We sought the biaxial strain in the plane normal to [001] at which the pressure of BaSnO3 (cubic perovskite) reaches -4.32 GPa, within 0.70 GPa, using PBEsol calculations in the unnamed code. Runs can be carried out only at -4.43, +1.13, +1.33, +1.43 and +2.45 %, with no intermediate settings.

The search starts at -4.43 % with a result of 12.11 GPa. With the current value too high, the choice of the next setting follows from the fact that stretching a crystal lowers the pressure in it. Accordingly, +1.13 % is calculated next and yields -2.26 GPa. From a straight line through the last two points, the target should lie at roughly +1.927 %. The run at +1.43 %, the nearest setting available, yields -2.81 GPa. According to a linear estimate from the last two runs, the target is reached at about +2.254 %. At +2.45 %, the closest available setting, we find -4.55 GPa. Since this is within the tolerance, the search is complete after four runs.